The question was at which biaxial strain in the (0001) plane the volume per atom of MoN (P6_3mc) would reach 10.005 Å³, within 0.020 Å³. Calculations with PET-OMAD-S in UPET were used to answer it. Only the settings -1.5, -0.75, 0, +0.75 and +1.5 % were open to calculation.

The first run, at −1.5 %, gave 9.628 Å³.

So far the result had been too low. It is known that stretching a crystal usually gives it more volume. The search therefore moved to 0 %, and this gave 9.816 Å³.

By a linear estimate through the last two points, the target lay at about +1.51 %. At +1.5 %, the nearest setting that could be used, the result was 10.006 Å³.

With this value inside the tolerance, the search was complete after three runs.